The task is to find, among 10 crystals of space group Imm2, the one with a maximum zone-centre phonon frequency without LO shift of 395.43 cm⁻¹ within 20.00 cm⁻¹. Calculations with MACE-MPA-0 in MACE treat the candidates one by one. Earlier calculations provide the bulk modulus of every candidate. The table shows these values.

```
candidate   bulk modulus (GPa)
Si2Ge3Sn                 64.35
Cr3MoN2                 199.52
In3BiAsP                 48.60
AlGa2As2N                75.80
Zr3Sn3N8                147.24
Cd5TeSeS3                44.45
TaNbP2                  206.78
HfTi2WO8                185.51
Ti3Nb2C2N3              279.75
Hf3Sn3N8                163.52
```

Earlier results for crystals of space group Imm2 show that those with a higher bulk modulus mostly have a higher maximum zone-centre phonon frequency without LO shift. This guides the choice of candidates.

1. Starting with Zr3Sn3N8, the search obtains 637.08 cm⁻¹.
2. That is too high, so the next candidate has a lower bulk modulus: Cd5TeSeS3, with a bulk modulus of 44.45 GPa. It gives 253.24 cm⁻¹.
3. A straight line through the last two results puts the target at a bulk modulus of about 82.53 GPa. Among the remaining candidates, AlGa2As2N comes nearest (75.80 GPa) and gives 409.31 cm⁻¹.

The result for AlGa2As2N, 409.31 cm⁻¹, matches the target of 395.43 cm⁻¹, and the search stops after three runs.